Calculations with optB88-vdW in CP2K, one candidate at a time, are used to find which of 9 crystals of space group Cm that contain nitrogen has a minimum direct gap of 3.11 eV, allowing 0.09 eV. Before these calculations, the crystal structures had been relaxed with a different method, PBEsol. Each candidate comes with a known mean atomic mass, collected in the table below.

\begin{tabular}{lr}
\hline
candidate & mean atomic mass (u) \\
\hline
InAlN2 & 42.5 \\
NaLi2Sc3N3Cl3 & 26.7 \\
Al2In3BN6 & 41.1 \\
ScAlN2 & 25.0 \\
Al2Ga3BN6 & 29.8 \\
Sc3Al2BN6 & 23.6 \\
AlSbN2 & 44.2 \\
GaAlN2 & 31.2 \\
AlBN2 & 16.5 \\
\hline
\end{tabular}

The choice is guided by a trend seen in earlier results for crystals of space group Cm that contain nitrogen: those with a higher mean atomic mass mostly have a smaller minimum direct gap.

1. The search starts with AlBN2, which gives 3.65 eV.
2. Being too high, the result points towards a higher mean atomic mass, so ScAlN2 is tried next. Its mean atomic mass is 25.0 u, and it yields 3.48 eV.
3. Following a straight line through the last two points leads to a mean atomic mass of about 43.5 u. The best match left is AlSbN2, with 44.2 u, and the calculation returns 1.35 eV.
4. A straight line through the last two results puts the target at a mean atomic mass of about 28.3 u. Of the crystals left, Al2Ga3BN6 comes closest with 29.8 u, and it gives 3.03 eV.

This is within the tolerance of the target value, so this crystal is the answer.